Searching films that contain niobium for a chosen density of states near the Fermi level

Among 11 films that contain niobium, we search for one with a density of states near the Fermi level of 0.975 states/eV per atom, within 0.030 states/eV per atom, calculating each candidate in turn with PBE in GPAW. The table below shows the mean nearest-neighbour distance of every candidate, taken from earlier calculations.

\begin{tabular}{lrrr}
\hline
candidate & crystal structure & film & mean nearest-neighbour distance (Å) \\
\hline
TiNbO4(100) & I-4m2 & 5.9 Å & 1.9103 \\
NbWMoC3(010) & Amm2 & 4.4 Å & 2.0925 \\
Ta3Nb(010) & Cmmm & 4.7 Å & 2.7078 \\
TaNbN(100) & P4/nmm & 6.3 Å & 2.1160 \\
NbMo6(111) & – & 13 Å, Nb at the surface & 2.6416 \\
TaNbSe3(010) & P2\_1/m & 3.4 Å & 2.5248 \\
Nb3Ag2(110) & – & 12 Å, Ag at the surface & 2.8370 \\
TaNbC2(11-20) & R-3m & 9.5 Å & 2.1695 \\
HfNbC2(11-20) & R-3m & 8.0 Å & 2.1744 \\
HfTi2NbSi4(010) & – & 10 Å, Nb at the surface & 2.5059 \\
Ta2NbC3(110) & I4/mmm & 4.5 Å & 2.1494 \\
\hline
\end{tabular}

For films that contain niobium, earlier results link the two properties: where the mean nearest-neighbour distance is larger, the density of states near the Fermi level is mostly higher too. That pattern steers the search.

1. TaNbN(100) goes first, with a density of states near the Fermi level of 0.795 states/eV per atom.
2. To raise the value, we try HfNbC2(11-20), with a mean nearest-neighbour distance of 2.1744 Å, which is larger. It returns 0.286 states/eV per atom.
3. HfNbC2(11-20) goes the wrong way, which shows that the mean nearest-neighbour distance alone does not decide the outcome. We carry on. To raise the value, we try Nb3Ag2(110), with a mean nearest-neighbour distance of 2.8370 Å, which is larger. It returns 0.979 states/eV per atom.

That matches the target of 0.975 states/eV per atom, and the search ends after three runs.